For ZrHfCl8 (P2), the biaxial strain in the (100) plane that gives a density of 3.170 g/cm³ within 0.007 g/cm³ is determined with MACE-MPA-0+D3(BJ), using MACE 0.3.16. Only the settings -1, 0, +1 and +2 % are available for runs.

At 0 %, a value of 3.271 g/cm³ is obtained in the first run.

Because stretching a crystal usually lowers its density, and the value so far is too high, the search was moved to +2 %. A value of 3.173 g/cm³ was found.

This is within the tolerance, and the search ends after two runs.